**Screening crystals of three elements by band gap**

Goal: a band gap of 2.1 eV, within 0.1 eV, among 10 crystals of three elements. Method: r2SCAN in VASP, applied to one candidate after another. Structure relaxation was done separately, with PBE.

The table gives the known mean atomic mass of each candidate:

```
candidate,mean atomic mass (u)
TiNiO3 (R-3),30.91
ScGa3O6 (Cm),35.01
Nb6AlIn (Pm-3),87.40
SnPbTe2 (R-3m),145.28
PbSnS2 (R-3m),97.51
In2SbAs (C222),106.58
GeSeS (Cc),61.22
YScO3 (R3c),36.37
CoMoSi (P-62m),60.99
CeIn2As2 (P-3m1),103.92
```

Among crystals of three elements, a higher mean atomic mass mostly goes with a smaller band gap. Earlier results show this. It guides which candidate to try next.

First candidate: PbSnS2, with a band gap of 0.2 eV.

We are below the target. We pick a crystal with a lower mean atomic mass. That is CoMoSi, with 60.99 u, and it gives 0.0 eV.

CoMoSi did not behave as the rule of thumb predicts. Its result is further from the target. The mean atomic mass is only part of the picture. We are below the target. We pick a crystal with a lower mean atomic mass. That is TiNiO3, with 30.91 u, and it gives 2.1 eV.

This is the crystal we wanted. No further candidates are needed.